Finding the strain along [111] under uniaxial stress at which TiN (rock salt) reaches a target Fermi velocity

At which strain along [111] under uniaxial stress does the Fermi velocity of TiN (rock salt) reach 7.25 ×10⁵ m/s, within 0.01 ×10⁵ m/s? We answer this with PBEsol calculations in the unnamed code. The choice is limited to 0, +0.8, +1.6 and +2.4 %. A run at a setting in between is not possible.

Our first calculation is at +2.4 %. It yields 7.19 ×10⁵ m/s. The first setting lies at the end of the range. Its value is too low. So the search continues on the one side that is left, with +0.8 %. This gives 7.30 ×10⁵ m/s. The linear estimate from the last two runs is about +1.53 %. The closest setting we can use is +1.6 %. There the result is 7.25 ×10⁵ m/s. This is close enough to 7.25 ×10⁵ m/s. The search ends after three runs.